At which biaxial strain in the (001) plane does the band gap of Na3IO (Pm-3m) come to 2.086 eV, within 0.010 eV? We answer this with PBE runs in VASP. The only settings we can calculate are -2.4, -1.2, 0, +1.2 and +2.4 %.

We start at -1.2 % and get 2.035 eV. Below target, direction unknown. Second run at 0 %: 1.981 eV. From the last two runs a straight line gives roughly -2.3 %. We take -2.4 % as the nearest setting. Result: 2.087 eV. This meets the target of 2.086 eV, so no further runs are needed.